Determination of the biaxial strain in the (0001) plane at which SiGe (P3m1) attains a specified density

For SiGe (P3m1), the biaxial strain in the (0001) plane is to be found at which the density equals 3.872 g/cm³ within 0.009 g/cm³. Runs are made with Tersoff in LAMMPS 22 Jul 2025. The available settings are restricted to 0, +1, +2 and +3 %.

The initial run is carried out at +3 % and gives 3.752 g/cm³. A value that is too low has been obtained up to this point. Given that stretching a crystal usually lowers its density, the next run is made at +1 %. The result is 3.870 g/cm³. Agreement with the target within the tolerance is reached, and the search is closed, two runs having been made.